Finding the biaxial strain in the (0001) plane that gives WMoS4 (P-6m2) a chosen volume per atom

At what biaxial strain in the (0001) plane does the volume per atom of WMoS4 (P-6m2) reach 17.7 Å³, within 0.1 Å³? Calculations with PBE+D3(BJ) in VASP 6.6.1 answer this. Runs are possible only at -3, -1.5, 0, +1.5 and +3 %.

A first calculation at 0 % gives 17.3 Å³. So far the result is too low. We know that stretching a crystal usually gives it more volume. That points to +3 %, which gives 18.2 Å³. The linear estimate from the last two runs is about +1.3 %. We take +1.5 %, the nearest available, and obtain 17.8 Å³. This meets the target, 17.7 Å³, within the tolerance. The search took three runs.

The runs, in the order they were carried out, are collected here.

```
strain (%)	volume per atom (Å³)
0	17.3
3	18.2
1.5	17.8
```